Calculations with PBEsol in VASP 6.6.1 were used to establish the share of V replaced by Nb at which HfV3O8 (Pmmm) attained a lattice parameter b of 6.84 Å, with a tolerance of 0.02 Å. The grid of settings comprised 0, 33.3, 66.7 and 100 % only.

Starting at 66.7 %, we obtained 6.67 Å. The result fell short of the target. With only one point available, the direction of change was unknown, and a further run at 100 % gave 6.85 Å. This lay close enough to the target of 6.84 Å, and the search stopped after two runs.